The question is at which share of Hg replaced by Cd the lattice parameter a of HgTe (zinc blende) comes to 6.496 Å, within 0.001 Å. It was answered by calculations with PET-OMAD-S using UPET. No settings other than 0, 25, 50, 75 and 100 % can be used in the calculations.

Initially, a value of 6.514 Å was obtained at 25 %.

As the value was too high and the direction of change was not yet known, a second run was made at 50 %. It gave 6.507 Å.

According to a straight line through the two latest results, the target lies at about 89 %. At 100 %, the nearest possible setting, 6.496 Å was obtained.

The target of 6.496 Å was thus met within the tolerance, and no further runs were made.